Using the unnamed code with PBE+D3(BJ), we calculate the minimum direct gap of 15 crystals of two elements one at a time, until one reaches 0.610 eV within 0.100 eV.

For reference, we list the formation energy of each candidate. These values come from earlier calculations.

```
candidate	formation energy (eV/atom)
FeSe2 (Pnnm)	-0.447
SiC (wurtzite)	-0.316
NbCl5 (P2_1/c)	-1.331
GaS (P6_3/mmc)	-0.736
MoSe2 (P6_3/mmc)	-0.680
HfSe2 (Pca2_1)	-1.181
PCl5 (P2_1/c)	-0.689
NiO2 (R-3m)	-0.681
InTe (R3m)	-0.271
InSe (R3m)	-0.479
TiO2 (I4_1/amd)	-3.063
As2O3 (P2_1/c)	-1.186
InSe (P-6m2)	-0.478
Sb2Se3 (Pnma)	-0.265
V2O5 (P-1)	-2.225
```

In earlier results for crystals of two elements, crystals whose formation energy is higher mostly have a minimum direct gap that is smaller. This gives us a reasonable order in which to try the candidates.

Our starting candidate is InTe. Its minimum direct gap turns out to be 0.229 eV. This is too low, so we turn to a crystal with a lower formation energy: InSe (R3m), whose formation energy is -0.479 eV/atom. It gives 0.295 eV. A linear estimate gives a formation energy of about -1.472 eV/atom. Among the remaining candidates, NbCl5 comes closest at -1.331 eV/atom. It gives 2.147 eV. The last two results give a linear estimate. The target should lie at a formation energy of about -0.624 eV/atom. Among those left, MoSe2 is closest at -0.680 eV/atom. It yields 1.460 eV. So the search ends without a match. Taking the results so far together with the rule that guided the search, the crystal we want should have a formation energy between -0.680 eV/atom and -0.479 eV/atom, yet none of the candidates we have not tried falls in that range. The closest we came was InSe (R3m), at 0.295 eV.